# A target minimum direct gap among crystals that contain zirconium

This search asks which of 12 crystals that contain zirconium reaches a minimum direct gap of 0.719 eV, within 0.040 eV. We use GFN1-xTB in tblite 0.8.0 and calculate one candidate at a time.

Earlier calculations already give the mean nearest-neighbour distance of each candidate, as listed in the following table.

| candidate | structure | mean nearest-neighbour distance (Å) |
|---|---|---|
| ZrMoS5 | I4mm | 2.286 |
| ZrS2 | P4_2/nmc | 2.531 |
| ZrSi4GeN8 | I-4 | 1.780 |
| ZrSe2 | I4_1/amd | 2.621 |
| ZrSi5N8 | R-3m | 1.862 |
| Zr3HfSe8 | P-43m | 2.679 |
| ZrSi5C6 | R3 | 1.951 |
| Zr3HfS8 | I-42m | 2.525 |
| ZrW3S8 | P-6m2 | 2.450 |
| ZrSi6C7 | I-4m2 | 1.958 |
| ZrS2 | I4_1/amd | 2.507 |
| ZrSe2 | Pca2_1 | 2.660 |

Among crystals that contain zirconium, earlier results show that the minimum direct gap is mostly smaller when the mean nearest-neighbour distance is larger. This guided which candidate we tried.

The first candidate is ZrSe2 (Pca2_1), and its minimum direct gap comes out as 0.442 eV.

We need to bring the value up, so the next crystal should have a smaller mean nearest-neighbour distance. We pick ZrS2 (I4_1/amd) (2.507 Å) and get 0.929 eV.

If the result changes linearly with the mean nearest-neighbour distance through the last two points, the target lies at about 2.573 Å. We therefore take ZrS2 (P4_2/nmc), whose mean nearest-neighbour distance of 2.531 Å is the closest left, and get 0.728 eV.

This crystal is therefore the one we set out to find, with 0.719 eV as the target, and no further candidates needed checking.